A survey of crystals of space group I4/mcm for a prescribed lattice parameter a

Which of 8 crystals of space group I4/mcm has a lattice parameter a of 8.97 Å, to within 0.06 Å? To answer this, the lattice parameter a is calculated with PBEsol+D3 in SIESTA for one candidate at a time.

Each candidate is listed below with its mean atomic mass, which does not need to be calculated.

| candidate | mean atomic mass (u) |
|---|---|
| GaTlSe2 | 108.0 |
| RbPb2I5 | 141.8 |
| AlTlSe2 | 97.3 |
| CsPb2Cl5 | 90.6 |
| CsPb2Br5 | 118.4 |
| K3CdH5 | 26.1 |
| K3ZnH5 | 20.9 |
| CsPb2I5 | 147.7 |

Earlier results for crystals of space group I4/mcm show that those with a higher mean atomic mass mostly have a larger lattice parameter a, and this guides the choice of candidates.

The first candidate is AlTlSe2, for which the lattice parameter a comes out as 7.95 Å. To raise the result, the search moves to a higher mean atomic mass, selecting RbPb2I5 (141.8 u). The value obtained is 8.90 Å. A linear estimate from the last two results suggests a mean atomic mass of roughly 145.1 u. Among the candidates left, CsPb2I5 (147.7 u) is nearest, and its calculation yields 8.94 Å. This crystal thus satisfies the criterion, and the search ends here.